The task is to find which of 12 crystals that contain lead has an elastic constant C13 of 35.6 GPa, within 2.0 GPa. The elastic constant C13 is calculated one candidate at a time with PBE in GPAW.

Earlier calculations give the formation energy for every candidate, listed here:

| candidate | structure | formation energy (eV/atom) |
|---|---|---|
| CdPb2S3 | P-3m1 | -0.525 |
| Pb2TeSe | R-3m | -0.476 |
| Si3PbC4 | P3m1 | 0.368 |
| TiPbSO2 | P4/mmm | -1.707 |
| Sr2TiPbO6 | P4mm | -2.355 |
| CaPbF4 | R-3m | -3.110 |
| CdPbTe2 | R-3m | -0.335 |
| SnPbTe3 | R3m | -0.188 |
| K2Pb2SbP | P3m1 | -0.289 |
| SnPbSe2 | R-3m | -0.491 |
| Ba2TiPbO6 | P4mm | -2.364 |
| Pb3SeS2 | P-3m1 | -0.550 |

The choice is guided by earlier results for crystals that contain lead: in those, a higher formation energy mostly came with a lower elastic constant C13.

The first candidate is SnPbTe3, and its elastic constant C13 comes out at 22.7 GPa.

That is too low, so the next candidate should have a lower formation energy: Pb3SeS2, with a formation energy of -0.550 eV/atom. It gives 38.2 GPa.

A linear estimate from the last two runs gives a formation energy of roughly -0.489 eV/atom. The nearest crystal still available is SnPbSe2 (-0.491 eV/atom), with a result of 34.4 GPa.

That is close enough to 35.6 GPa, so the search stops with this crystal.